For AlAs (zinc blende), the strain along [111] under uniaxial stress is sought at which the maximum zone-centre phonon frequency without LO shift equals 335.36 cm⁻¹ within a tolerance of 0.40 cm⁻¹. The maximum zone-centre phonon frequency without LO shift is calculated with GFN1-xTB using tblite 0.8.0. Calculations are available only at -1.5, -0.75, 0, +0.75 and +1.5 %.

At +0.75 %, the starting point, the calculation gives 336.38 cm⁻¹. The value lies above the target, but with only one point the direction in which to proceed is undetermined. A run at −0.75 % gives 341.63 cm⁻¹. The last step moved the value away from the target. The next run is therefore made on the other side, at +1.5 %, and gives 334.51 cm⁻¹. The target of 335.36 cm⁻¹ lies between the results for +0.75 % and +1.5 %, which are neighbouring settings, but neither result is within the tolerance. The closer of the two is +1.5 %, with 334.51 cm⁻¹. Linear interpolation between the two results reaches the target at about +1.16 %.